Using rev-vdW-DF2 in VASP 6.6.1, we searched for the biaxial strain in the (0001) plane giving a mean nearest-neighbour distance of 2.6038 Å for VPtSnSe6 (P3m1), to within 0.0010 Å. The search was limited to the settings for which runs were possible, namely -1, 0, +1 and +2 %.

The first run, at 0 %, gave 2.5959 Å. So far the value had been too low. As stretching a crystal usually moves its atoms apart, the search continued at +2 %, where the result was 2.6128 Å. A straight line through the last two runs reached the target at about +0.9 %. The nearest available setting was +1 %, which gave 2.6042 Å. This was within the tolerance, and the search ended after three runs.